### Looking among crystals of three elements for one with the wanted volume per atom

The task is to pick out, from 11 crystals of three elements, a crystal whose volume per atom is 17.0 Å³ within 0.7 Å³. Each candidate is calculated in turn with PBE, using GPAW.

The table below gives the known mean atomic mass of each candidate.

```
candidate              mean atomic mass (u)
CaPbSe2 (P4/mmm)                      101.3
FeCo3Se8 (R-3)                         72.0
ZrV2Si2 (I4/mmm)                       49.9
ScGa3N4 (Pm-3m)                        38.8
TaWC2 (P3m1)                           97.2
CaMgTe4 (P2_1/c)                       95.8
Cr2CdS4 (spinel)                       49.2
ZnGa8Pt (C222)                         81.8
Na2CuO2 (Immm)                         28.3
GaInO3 (P6_3/mmc)                      46.5
HfNiGe (half-Heusler)                 103.3
```

Earlier results for crystals of three elements show that those with a higher mean atomic mass mostly have a larger volume per atom, so I used that to guide the choice. First came CaMgTe4. Its volume per atom came out at 33.0 Å³. The value is too high, so the next choice was Na2CuO2, whose mean atomic mass is lower at 28.3 u. It came out at 13.6 Å³. Drawing a straight line through the last two results, the target should lie near a mean atomic mass of 40.1 u. The closest remaining candidate is ScGa3N4 (38.8 u), which gave 10.3 Å³. Here the rule of thumb failed: ScGa3N4 moved the result away from the target. Other things besides the mean atomic mass play a part, and the search went on. Since the result is below the target, I moved to a higher mean atomic mass and took FeCo3Se8 (72.0 u), which gave 16.6 Å³. Since that is close enough to 17.0 Å³, this crystal is the one the search was meant to find, and the search ends after four runs.